Search among crystals that contain zirconium for a crystal with a set density

It is to be found which of 12 crystals that contain zirconium reaches a density of 4.944 g/cm³ to within 0.100 g/cm³. For this, r2SCAN calculations in VASP 6.6.1 are run on one candidate at a time.

The table below lists the known mean atomic mass of each candidate.

```
candidate      structure  mean atomic mass (u)
Zr2Ge2SnC          I-4m2                 76.40
ZrSn2Pb3O9          Cmmm                 72.95
Sr2ZrHfP4           Cmmm                 71.11
BaSrZrHfO6        P4/mmm                 59.07
ZrTiSi2O8           P321                 26.94
ZrCu                  Cm                 77.39
Sr2ZrTaO6           I4/m                 54.34
ZrTiVSi3            Amm2                 45.71
ZrMo2        cubic Laves                 94.37
Zr3VRuMoSi3           Pm                 67.32
Zr3N4               R-3m                 47.10
ZrTiPb2O6           Pmm2                 64.95
```

For crystals that contain zirconium, it is known from earlier results that a higher mean atomic mass mostly goes with a higher density. Candidates are chosen with this in mind.

A first calculation was made for ZrMo2, giving 8.568 g/cm³. Since the result was too high, BaSrZrHfO6 was chosen next for its lower mean atomic mass of 59.07 u. A value of 6.831 g/cm³ was obtained. The last result lies above the target, which points to a crystal with a lower mean atomic mass. ZrTiVSi3, at 45.71 u, produces 4.894 g/cm³. This crystal is therefore taken to be the one sought, and the search is concluded after three runs.